Films with (11-20) faces screened by ionisation energy

Aim: to find which of 11 films with (11-20) faces has an ionisation energy of 4.63 eV, within 0.07 eV. The ionisation energy is calculated with r2SCAN in the unnamed plane-wave code, one candidate at a time. Before these calculations, all structures were relaxed with PBEsol.

For each candidate, the band gap is already available from previous calculations, as follows.

```json
[
  {"candidate": "MgZn2CdS4(11-20)", "crystal structure": "P3m1", "film": "3.9 Å", "band gap (eV)": 3.37},
  {"candidate": "Pb3TeSeS(11-20)", "crystal structure": "P3m1", "film": "8.7 Å", "band gap (eV)": 1.38},
  {"candidate": "GaIn3N4(11-20)", "crystal structure": "R3m", "film": "3.4 Å", "band gap (eV)": 1.52},
  {"candidate": "In4As2PN(11-20)", "crystal structure": "R3m", "film": "6.1 Å", "band gap (eV)": 0.80},
  {"candidate": "Si4GeC(11-20)", "crystal structure": "P3m1", "film": "3.6 Å", "band gap (eV)": 0.73},
  {"candidate": "ScZnInO4(11-20)", "crystal structure": "R3m", "film": "8.5 Å", "band gap (eV)": 2.39},
  {"candidate": "In2AgAuO4(11-20)", "crystal structure": "P-6m2", "film": "4.9 Å", "band gap (eV)": 0.27},
  {"candidate": "AlIn4Sb2P3(11-20)", "crystal structure": "R3m", "film": "4.3 Å", "band gap (eV)": 1.86},
  {"candidate": "In2AsP(11-20)", "crystal structure": "R3m", "film": "10.6 Å", "band gap (eV)": 1.21},
  {"candidate": "InCuSe2(11-20)", "crystal structure": "R3m", "film": "6.1 Å", "band gap (eV)": 0.42},
  {"candidate": "MgCdSeS(11-20)", "crystal structure": "P3m1", "film": "8.3 Å", "band gap (eV)": 2.86}
]
```

For films with (11-20) faces, previous results show that the ionisation energy is mostly higher where the band gap is larger. The next candidate is chosen with this in mind.

1. Candidate 1: Si4GeC(11-20). Result: 5.13 eV.
2. The result exceeds the target. The next candidate therefore has a smaller band gap: In2AgAuO4(11-20) (0.27 eV), which gives 4.67 eV.

This is the crystal that was sought, and the search ends.